Calculations with GFN1-xTB in tblite 0.8.0 are used to find which of 10 crystals that contain phosphorus has a maximum zone-centre phonon frequency without LO shift of 1360.16 cm⁻¹, within 40.00 cm⁻¹. They are made for one candidate at a time. The following table lists the known mean atomic mass of every candidate.

| candidate | structure | mean atomic mass (u) |
|---|---|---|
| Al4GaAs4P | R3m | 50.83 |
| AlGa2As2P | Imm2 | 57.87 |
| AlB5P3N3 | C2 | 18.00 |
| B2PN | P-6m2 | 16.65 |
| Al3InP4 | P-43m | 39.96 |
| B4BiP3 | Amm2 | 43.14 |
| Ga4SbAs2P3 | Cm | 64.34 |
| Al4AsP3 | Cm | 34.47 |
| AlGaAsP3 | P3m1 | 44.09 |
| In4SbP3 | P3m1 | 84.25 |

Among crystals that contain phosphorus, a higher mean atomic mass has mostly gone together with a lower maximum zone-centre phonon frequency without LO shift in earlier results, and the search makes use of this.

1. First we calculate B4BiP3, which gives 780.48 cm⁻¹.
2. To bring the value up, we move to a lower mean atomic mass and take AlB5P3N3, at 18.00 u. The calculation gives 1279.14 cm⁻¹.
3. Since the value is too low, the next candidate is B2PN, with a lower mean atomic mass of 16.65 u. Its result is 1363.06 cm⁻¹.

This crystal is therefore the one we were looking for.